### Finding a given mean nearest-neighbour distance among crystals that contain rubidium

I looked for a crystal among 12 crystals that contain rubidium with a mean nearest-neighbour distance of 2.5054 Å within 0.0500 Å, calculating one candidate at a time with AM05 in VASP 6.6.1.

The candidates and their known mean atomic masses are as follows.

| candidate | structure | mean atomic mass (u) |
|---|---|---|
| Rb2Se | antifluorite | 83 |
| Rb2PbO3 | Cmcm | 71 |
| Rb2O | antifluorite | 62 |
| RbPbI3 | cubic perovskite | 135 |
| Rb2LiFeF6 | P-3m1 | 35 |
| RbLiSO | P3m1 | 35 |
| Rb2NaBiF6 | P4/mmm | 52 |
| Rb2NiTe2 | Immm | 97 |
| RbYCdN2 | P-4m2 | 63 |
| Rb2PdC2 | P-3m1 | 60 |
| Rb2PtC2 | P-3m1 | 78 |
| RbSr3AsSe2 | P4/mmm | 83 |

Earlier results for crystals that contain rubidium point to a rule that holds for most of them: a higher mean atomic mass goes with a larger mean nearest-neighbour distance. The candidates were picked on that basis. Rb2Se comes first. The calculation gives 3.4855 Å. Since the value is too high, the next choice is Rb2LiFeF6, whose mean atomic mass is lower at 35 u. The result is 2.1690 Å. A straight line through the last two results puts the target at a mean atomic mass of about 47 u. Of those left, Rb2NaBiF6 comes nearest (52 u), and it gives 2.3714 Å. The linear estimate from the last two results is a mean atomic mass of about 63 u. The closest remaining candidate is RbYCdN2, at 63 u, giving 2.4740 Å. That meets the target of 2.5054 Å, and the search stops after four runs.